The strain along [110] under uniaxial stress at which Sr2TiSnO6 (Fm-3m) attains a prescribed band gap

For Sr2TiSnO6 (Fm-3m), the strain along [110] under uniaxial stress is sought at which the band gap equals 3.12 eV within a tolerance of 0.01 eV. The calculations use PBE in SIESTA. The structures used here are those obtained earlier by relaxation with PBEsol. At settings other than 0, +1, +2 and +3 %, no runs could be done.

A first run is made at 0 %. It gives 3.17 eV. Since the search began at an end of the range and the result there is too high, only one side of the range is left to examine. The calculation at +1 % gives 3.13 eV. This lies within the tolerance, and the search ends after two runs.